Target: a maximum lasting d-shell moment of 1.48 μB within 0.10 μB, among 10 crystals that contain cobalt. Each candidate was calculated individually with PBEsol+DMFT using w2dynamics. The structures used in these calculations had previously been relaxed with PBEsol. DMFT describes the paramagnet at 600 K.

The table below lists the maximum instantaneous d-shell moment of each candidate as known from earlier calculations.

| candidate | max. instantaneous moment of a d shell (μB) |
|---|---|
| Al2Co5 (R-3m) | 1.788 |
| TaAlCoPt (P4mm) | 1.401 |
| Fe3Co5 (I4/mmm) | 2.299 |
| TiMnCo4Sn2 (P4/nmm) | 3.703 |
| CdCo6Hg2Si3 (Cmmm) | 1.337 |
| BaCo2Ge2 (I4/mmm) | 1.398 |
| Sc2CoSn (P4/mmm) | 1.474 |
| CoPd (Pmma) | 1.905 |
| Ba2CoCu2Se2O2 (I4/mmm) | 2.699 |
| Co2AuSn (P4/mmm) | 1.480 |

Earlier results for crystals that contain cobalt show that those with a larger maximum instantaneous d-shell moment mostly have a larger maximum lasting d-shell moment. This trend guided the choice of candidates.

The calculation for CoPd, taken first, yields 1.66 μB. To lower the result, a candidate with a smaller maximum instantaneous d-shell moment was selected: Al2Co5, with 1.788 μB. It gives 1.42 μB. With this result within the tolerance, the search is complete. It required two runs.